The question here was which of the 9 films with (001) faces reaches an ionisation energy of 6.656 eV to within 0.100 eV. I used LDA in GPAW 26.7.0 and calculated the candidates one after the other. Before these calculations, I had relaxed the crystal structures with PBEsol.

I started from earlier calculations of the band gap, which I collected for all candidates in this table:

```json
[
  {"candidate": "TeO2(001)", "crystal structure": "P4_12_12", "film": "9.3 Å", "band gap (eV)": 2.412},
  {"candidate": "SnO2(001)", "crystal structure": "P4_2/mnm", "film": "8.0 Å", "band gap (eV)": 0.502},
  {"candidate": "CsHgSe(001)", "crystal structure": "–", "film": "7 Å, Cs at the surface", "band gap (eV)": 0.967},
  {"candidate": "TiO2(001)", "crystal structure": "rutile", "film": "5.9 Å", "band gap (eV)": 2.580},
  {"candidate": "NaSb(001)", "crystal structure": "P2_1/c", "film": "5.5 Å", "band gap (eV)": 1.153},
  {"candidate": "PbTe(001)", "crystal structure": "–", "film": "10 Å, Pb at the surface", "band gap (eV)": 0.766},
  {"candidate": "KF(001)", "crystal structure": "rock salt", "film": "15.9 Å", "band gap (eV)": 5.483},
  {"candidate": "ZrO2(001)", "crystal structure": "P2_1/c", "film": "10.4 Å", "band gap (eV)": 3.301},
  {"candidate": "TiGe2O6(001)", "crystal structure": "C2", "film": "17.3 Å", "band gap (eV)": 3.606}
]
```

For films with (001) faces, earlier results suggest that the ionisation energy is mostly higher when the band gap is larger. I used this rule to pick candidates. My first calculation was for TeO2(001), with a result of 5.591 eV. This was too low, so I chose a crystal with a larger band gap next: ZrO2(001), whose band gap is 3.301 eV. It gave 7.368 eV. I drew a straight line through my last two results, which reaches the target at a band gap of roughly 2.945 eV. I therefore chose TiO2(001), whose band gap is 2.580 eV, and got 7.136 eV. In the end, the search gave no crystal in the range I needed. My results and the search rule placed the wanted band gap between 2.412 eV and 2.580 eV, and none of the candidates still open to me has a value there. The nearest result I obtained belongs to TiO2(001), with 7.136 eV.